Crystals of two elements: a search by density

Our task is to find, among 10 crystals of two elements, a crystal whose density is 3.7 g/cm³, within 0.3 g/cm³. We use PBE in the unnamed plane-wave code and calculate one candidate after another.

The table below lists the mean atomic mass of each candidate, which we already know.

```
candidate,structure,mean atomic mass (u)
GaSe2,fluorite,75.89
SiS3,Im-3m,31.07
Ge2Sb,I4/mmm,89.01
Ta3N,P-6m2,139.21
AlPd4,P-43m,90.53
B5As2,P-3m1,29.13
MoSb2,CdI2 type,113.16
CoW2,P-62m,142.20
Al5Cu,P-62m,33.08
BeAs3,P6_3/mmc,58.44
```

Earlier results for crystals of two elements show that those with a higher mean atomic mass mostly have a higher density. We use this to guide our choice.

The first candidate is Ge2Sb, which gives 6.7 g/cm³. Since the result is too high, the next candidate should have a lower mean atomic mass. We take BeAs3 (58.44 u) and get 3.8 g/cm³. This crystal matches the target of 3.7 g/cm³, so we are done after two runs.